### Finding a target Fermi velocity among crystals that contain magnesium

We search 10 crystals that contain magnesium for a Fermi velocity of 2.0 ×10⁵ m/s, within 0.4 ×10⁵ m/s. The calculations use LDA in FLEUR MaX-R8.1. One candidate is done at a time. A relaxation with PBE preceded these calculations. The table gives the mean atomic mass, known for all candidates.

```
candidate	structure	mean atomic mass (u)
MgHg2	I4/mmm	141.83
MgZnSe2	P4/mmm	61.91
SrMg	CsCl type	55.96
MgHf	WC type	101.40
MgFeO2	R-3m	28.04
MgNiBi	half-Heusler	97.33
YMg	CsCl type	56.61
MgCd3	R-3m	90.38
MgCd2Ag	Heusler	89.25
MgAu	CsCl type	110.64
```

In crystals that contain magnesium, the Fermi velocity is mostly higher where the mean atomic mass is higher. Earlier results show this, and we use it to choose. Start with MgNiBi. Result: 6.5 ×10⁵ m/s. Too high. Next comes a crystal with a lower mean atomic mass, MgZnSe2 (61.91 u). Result: 3.4 ×10⁵ m/s. Linear estimate from the last two results: a mean atomic mass of about 45.91 u. The nearest remaining candidate is SrMg (55.96 u). Result: 4.6 ×10⁵ m/s. With SrMg the result got worse, not better. So the mean atomic mass is not the whole story. The search continues. Since the result is too high, the next candidate has a lower mean atomic mass. This is MgFeO2, with 28.04 u. Its result: 2.0 ×10⁵ m/s. This crystal matches the target 2.0 ×10⁵ m/s. The search stops after four runs.